Finding the biaxial strain in the (001) plane at which Ca2LiMg (Heusler) reaches a given volume per atom

At which biaxial strain in the (001) plane does the volume per atom of Ca2LiMg (Heusler) come to 31.368 Å³, to within 0.020 Å³? We answer this question with PBE calculations in VASP. Calculations are available only at the following settings: -1.5, -1, -0.5 and 0 %.

At 0 %, the initial run gives 31.429 Å³. We know from physics that stretching a crystal usually gives it more volume. With the present value too high, the appropriate next setting is -1 %, and the calculation there gives 31.256 Å³. A straight line through the last two runs reaches the target at about -0.35 %. The nearest available setting is -0.5 %, which gives 31.333 Å³. No available setting meets the target of 31.368 Å³. It lies between the results for the neighbouring settings -0.5 % and 0 %, but both fall outside the tolerance. The nearest result is that for -0.5 %, namely 31.333 Å³, and linear interpolation places the target at about -0.32 %.